The change in volume per atom of LiBr (rock salt) depends on the pressure. The setting at which it reaches −28.606 %, within 0.800 %, is located here by calculations with PBEsol in ABINIT. It should be understood that results can be obtained solely at 5, 10, 15 and 20 GPa.

The search begins at 5 GPa, where the value obtained is −12.201 %. The first run used a setting at one end of the available range, and its result was too high. Only settings on one side therefore remain, and the next run uses 15 GPa, which gives −24.454 %. According to a straight line through the last two points, the target lies at about 18.4 GPa. Of the available settings, 20 GPa is nearest. It yields −28.335 %. This value lies within the tolerance, so no further runs are needed.